## Target band gap: a search through crystals that contain strontium

The question was which of 12 crystals that contain strontium came to a band gap of 1.82 eV, within 0.20 eV. Candidates were calculated one after the other with PBEsol in VASP.

Earlier calculations had given the volume per atom for every candidate. These values are listed below.

| candidate | structure | volume per atom (Å³) |
|---|---|---|
| SrTe | rock salt | 36.18 |
| SrCl2 | fluorite | 27.60 |
| SrO | NiAs type | 16.93 |
| Rb3Sr | Cu3Au type | 75.44 |
| NaSrCl3 | Pna2_1 | 26.51 |
| Sr2BiSb2 | Immm | 32.41 |
| SrTlF3 | cubic perovskite | 20.66 |
| SrO | rock salt | 16.90 |
| SrTe | WC type | 36.63 |
| Sr2PbSe3 | Cmmm | 33.03 |
| SrMg3O4 | P4/mmm | 11.79 |
| SrZrO3 | cubic perovskite | 14.11 |

Earlier results for crystals that contain strontium showed that those with a larger volume per atom mostly had a smaller band gap. This guided the choice of candidates. Run 1 was on NaSrCl3. The band gap came to 5.12 eV. Result too high. Moved to a larger volume per atom with Rb3Sr (75.44 Å³): 0.00 eV. The last result was below the target. Next was SrTe (WC type), chosen for its smaller volume per atom of 36.63 Å³, and it gave 1.70 eV. That matched the target of 1.82 eV within the tolerance, and the search among crystals stopped here.